# The volume per atom of Sc3In2N5 (R-3m) as a function of strain along [0001] under uniaxial stress

We search for the strain along [0001] under uniaxial stress that brings the volume per atom of Sc3In2N5 (R-3m) to 11.430 Å³ within 0.010 Å³, using PET-OMAD-S+D3(BJ) in UPET. Runs are available at -2, -1, 0, +1 and +2 % and at no other setting.

We start at +2 % and obtain 11.566 Å³.

It is known that stretching a crystal usually gives it more volume. As the present result is too high, the search continues with 0 % and finds 11.428 Å³. With this the search reaches 11.430 Å³ within the tolerance and stops.